Which of 10 crystals that contain boron has a bulk modulus of 277.89 GPa, within 6.00 GPa? The bulk modulus is calculated with PET-OMAD-S in UPET 0.3.1, one candidate at a time.

The following values of formation energy come from earlier calculations on the candidates.

```
candidate        formation energy (eV/atom)
B4PN3 (Cm)                          -0.6678
AlBP2 (P-4m2)                       -0.2586
NbMoB4 (P6/mmm)                     -0.5485
Lu2HfB6 (R-3m)                      -0.7627
GaInB2N4 (I-4)                      -0.5546
B3P2N (Imm2)                        -0.4380
InB4P5 (Cm)                         -0.1944
InB2Bi2As (Cm)                       0.4838
B6Bi (R-3m)                          0.1567
Mo2BAs (P-6m2)                      -0.2248
```

Earlier results for crystals that contain boron show that those with a higher formation energy mostly have a lower bulk modulus. This trend guided the choice of candidates.

The search starts with InB4P5, which gives 132.83 GPa.

Since the value is below the target, B4PN3 is chosen for its lower formation energy of -0.6678 eV/atom. Its result is 276.40 GPa.

This crystal satisfies the target, and no further candidates are needed.